This search covers 9 crystals of space group I-4m2 that contain phosphorus. The target is a transverse speed of sound of 2.9 km/s, within 0.1 km/s. PET-OMat-S+D3(BJ) calculations in UPET are run for one candidate at a time. The candidates and their volumes per atom, known from earlier calculations, are shown in the table below.

```
candidate	volume per atom (Å³)
Cs5SrCaP3	37.6
Al2GaAsP2	21.0
Al5Sb2P3	23.5
AlIn2As2P	25.5
Al2BAsP2	17.8
In2BAs2P	22.0
Al6GaP7	20.2
Al2GaP2N	16.2
Al2InAsP2	22.7
```

Within crystals of space group I-4m2 that contain phosphorus, the volumes per atom and transverse speeds of sound from earlier results mostly move in opposite directions. A larger volume per atom thus points to a lower transverse speed of sound. This guides which candidate is tried next. We start with Al2BAsP2. The calculation gives 4.1 km/s. This is too high. A crystal with a larger volume per atom is next: AlIn2As2P, with 25.5 Å³. It gives 2.5 km/s. The target is estimated at a volume per atom of about 23.6 Å³ by a straight line through the last two points, and Al5Sb2P3, with 23.5 Å³, is the closest remaining choice. It gives 3.2 km/s. The search ends here without a match. The results so far and the search rule place the wanted crystal at a volume per atom between 23.5 Å³ and 25.5 Å³. None of the untried candidates has a volume per atom in that range. The closest result was that of Al5Sb2P3, at 3.2 km/s.